The question was which of 9 films with (100) faces that contain bromine comes to an ionisation energy of 4.700 eV, within 0.070 eV. I calculated the ionisation energy one candidate at a time with PBE in Quantum ESPRESSO 7.5.

Earlier calculations give the band gap for every candidate, and I have collected these in the following table.

| candidate | crystal structure | film | band gap (eV) |
|---|---|---|---|
| CsPbBr3(100) | I4/mcm | 12.5 Å | 2.3 |
| Ag2IBr(100) | P4/nmm | 6.4 Å | 0.5 |
| KAlBrF3(100) | – | 7 Å, Br at the surface | 4.4 |
| SrBr2(100) | Pnma | 17.3 Å | 4.4 |
| Cu3I2Br(100) | Imm2 | 4.2 Å | 1.8 |
| Na5Br4Cl(100) | I4/mmm | 6.3 Å | 3.3 |
| PbSbBrO2(100) | I4mm | 7.9 Å | 1.9 |
| CsAlBr4(100) | Pnma | 12.6 Å | 4.3 |
| BaBrCl(100) | P4/nmm | 7.4 Å | 4.7 |

In earlier results for films with (100) faces that contain bromine, the ones with a larger band gap mostly have a higher ionisation energy too, so I picked candidates with that in mind.

1. My first choice was Na5Br4Cl(100), and its ionisation energy turned out to be 5.693 eV.
2. This was too high, which called for a smaller band gap. I chose Cu3I2Br(100) at 1.8 eV, and the result was 4.668 eV.

That makes this crystal the one being looked for, and the search stops here.